Determination of the biaxial strain in the (001) plane at which ZrSi2O6 (C222) reaches a specified volume per atom

The aim is to determine the biaxial strain in the (001) plane for which ZrSi2O6 (C222) attains a volume per atom of 17.870 Å³, within a tolerance of 0.010 Å³. The calculations are carried out in LAMMPS with rigid-ion Morse. Calculations are available only at the following settings: 0, +1.5, +3 and +4.5 %.

The first run, at +3 %, gives 17.959 Å³. So far the result is too high. It is known that stretching a crystal usually gives it more volume. The search therefore moves to 0 %, which yields 17.738 Å³. Linear estimation from the two latest results suggests a setting of about +1.8 %. The nearest one available, +1.5 %, returns 17.866 Å³. This lies within the tolerance around the target of 17.870 Å³, and the search ends after three runs.